**Searching crystals that contain sulfur for a crystal with a chosen minimum direct gap**

The task is to pick out, among 9 crystals that contain sulfur, one with a minimum direct gap of 2.07 eV, within 0.07 eV. Each candidate is calculated in turn with TASK in GPAW. The structures themselves were not optimized in this step but had already been relaxed with r2SCAN+D3(BJ).

Each candidate comes with a known mean atomic mass, collected in the table below.

```
candidate    structure  mean atomic mass (u)
Zr3Se2S4           P-1                    62
ZrHf2Se3S3        P3m1                    87
GeSnSe3S          P3m1                    77
Sb2S3             Pnma                    68
SnS2         CdI2 type                    61
Ti2Sn3Se5S5         Cm                    67
H3C4S           P2_1/c                    10
P2S3            P2_1/c                    32
MoSeS            P-3m1                    69
```

Past results for crystals that contain sulfur suggest that a higher mean atomic mass mostly comes with a smaller minimum direct gap. The search leans on that tendency when picking candidates.

For GeSnSe3S, the first crystal tried, the result is 1.18 eV. That is too low, so the next candidate should have a lower mean atomic mass: SnS2, with 61 u. It gives 2.71 eV. Drawing a straight line through the two latest results suggests a mean atomic mass of roughly 68 u. The nearest remaining candidate is Sb2S3, at 68 u, which yields 2.09 eV. This is within the tolerance of the target value, so this crystal is the answer.